Finding the right biaxial strain in the (100) plane for the volume per atom of Ca2WTeO8 (I-4)

To find the biaxial strain in the (100) plane at which Ca2WTeO8 (I-4) has a volume per atom of 12.70 Å³ (within 0.02 Å³), I did a series of PBEsol runs with VASP. Bear in mind that the only settings available for runs are -3, -2, -1 and 0 %.

A first calculation at 0 % came out at 12.88 Å³. So far the value had come out too high. As stretching a crystal usually gives it more volume, the sensible next step was −1 %, and that run gave 12.77 Å³. Going by a straight line through the two most recent runs, the target should lie near −1.6 %. I used the nearest available setting, −2 %, which gave 12.65 Å³. None of the available settings gets within the tolerance. The target of 12.70 Å³ sits between the results for −2 % and −1 %, adjacent settings, and the better of them is −2 % with 12.65 Å³. A linear interpolation suggests the target would be reached at about −1.6 %.